# Which of the crystals of space group P3m1 has the wanted elastic constant C13?

This example searches among 10 crystals of space group P3m1. The goal is an elastic constant C13 of 85.4 GPa, within 2.0 GPa. Each run calculates one candidate with PBEsol in VASP.

Start with what is known. Earlier calculations give the following mean nearest-neighbour distances for the candidates.

| candidate | mean nearest-neighbour distance (Å) |
|---|---|
| Mg3HgTe2S2 | 2.565 |
| TiNbB | 2.216 |
| Sc2CS | 2.195 |
| Si5Sn | 2.384 |
| MgZn2Te3 | 2.651 |
| Zn3HgTe4 | 2.653 |
| NbSi3C4 | 1.916 |
| Al5BAs6 | 2.361 |
| AlIn2SbAs2 | 2.584 |
| Ga3P2N | 2.153 |

What do earlier results tell us? For crystals of space group P3m1, the elastic constant C13 is mostly lower when the mean nearest-neighbour distance is larger. We pick candidates with this in mind. We start with TiNbB. The result is 78.6 GPa. The value is below the target. The next candidate should have a smaller mean nearest-neighbour distance. We take Sc2CS, whose mean nearest-neighbour distance is 2.195 Å. The result is 69.9 GPa. For Sc2CS the value moved the wrong way. The rule of thumb fails here. The mean nearest-neighbour distance alone does not decide the result. We continue. We are too low. A crystal with a smaller mean nearest-neighbour distance should help. NbSi3C4 has 1.916 Å and gives 85.1 GPa. This matches the target of 85.4 GPa, so this crystal is the answer.